Our question is at what biaxial strain in the (010) plane the minimum direct gap of TiGe3O8 (C2/m) reaches 1.87 eV, allowing a tolerance of 0.01 eV. To answer it, we run calculations with PBEsol in VASP. Only -1, 0, +1 and +2 % are available as settings for the runs, and any answer must be chosen from among them.

A first run at 0 % gives us 1.90 eV. The value is above the target. Since one run does not show the direction, we try +1 % next and get 1.94 eV.

The last two runs define a straight line that crosses the target at around −0.7 %. At −1 %, the closest setting to that, the result is 1.87 eV. This is close enough to 1.87 eV to count as a match, so no further runs are needed. In total we made three runs.